### A search among crystals of space group R3m for a given minimum direct gap

The goal is a minimum direct gap of 2.60 eV, within 0.10 eV, among 12 crystals of space group R3m. The candidates are calculated one by one with PBE in SIESTA. The geometries were taken from an earlier relaxation with PBEsol.

We already have the mean atomic mass for all candidates, and it is listed here.

| candidate | mean atomic mass (u) |
|---|---|
| GaIn6P7 | 69.7 |
| Mg2Zn3SeS4 | 45.2 |
| HfTiPb2O6 | 73.7 |
| Y2ScInN4 | 49.2 |
| Mg3ScGaO6 | 25.8 |
| Al4GaSb4P | 69.6 |
| K2TaNbO6 | 44.8 |
| ScZnAlO4 | 28.8 |
| ScZnGaO4 | 34.9 |
| SiGe | 50.4 |
| MgScGaO4 | 29.0 |
| ZrHf2GeO8 | 54.1 |

The choice is guided by a pattern seen in earlier results for crystals of space group R3m: a higher mean atomic mass mostly comes with a smaller minimum direct gap.

For ZrHf2GeO8, the first candidate, the calculation yields 2.33 eV.

Below target. The next choice is SiGe, with a lower mean atomic mass of 50.4 u. Its result is 0.81 eV.

The value for SiGe moved against the expected direction, so the mean atomic mass is not all that counts here. We proceed with the remaining candidates. Because the result is too low, we choose ScZnAlO4 next, whose mean atomic mass of 28.8 u is lower. Its value is 3.44 eV.

The linear estimate from the last two results is a mean atomic mass of about 35.7 u, so we take ScZnGaO4, whose mean atomic mass of 34.9 u is nearest among those left. It gives 2.55 eV.

This is within the tolerance, so ScZnGaO4 is the answer, with a value of 2.55 eV.